Crystals that contain lanthanum: finding a match for a target volume per atom

Out of 8 crystals that contain lanthanum, which one has a volume per atom of 18.021 Å³, within 0.500 Å³? We calculate volume per atom one candidate at a time with r2SCAN+rVV10 in the unnamed plane-wave code. For guidance, this is the known mean atomic mass of each candidate:

| candidate | structure | mean atomic mass (u) |
|---|---|---|
| LaZnPO | P4/nmm | 62.8 |
| LaBiS2O | P4/nmm | 85.6 |
| LaScFeBiO6 | R3 | 54.5 |
| LaY4N5 | R-3m | 56.5 |
| La2BeSb2Se | P-6m2 | 101.6 |
| LaNbAlPbO6 | F-43m | 56.2 |
| LaVSe4 | P-6m2 | 84.3 |
| La2ScFeO6 | R-3 | 47.5 |

Here's a helpful pattern: among crystals that contain lanthanum, the mean atomic mass and the volume per atom tend to rise together. A higher mean atomic mass mostly means a larger volume per atom.

1. First up is LaBiS2O: 22.706 Å³.
2. Since the result is above the target, we pick LaVSe4 with its lower mean atomic mass of 84.3 u. That gives 26.074 Å³.
3. So LaVSe4 took us further from the target, even though mean atomic mass said otherwise. Mean atomic mass is only a rough guide, and the search continues. Since the result is above the target, we pick LaZnPO with its lower mean atomic mass of 62.8 u. That gives 17.874 Å³.

This one meets the target of 18.021 Å³ within the tolerance, which makes it the crystal we were after.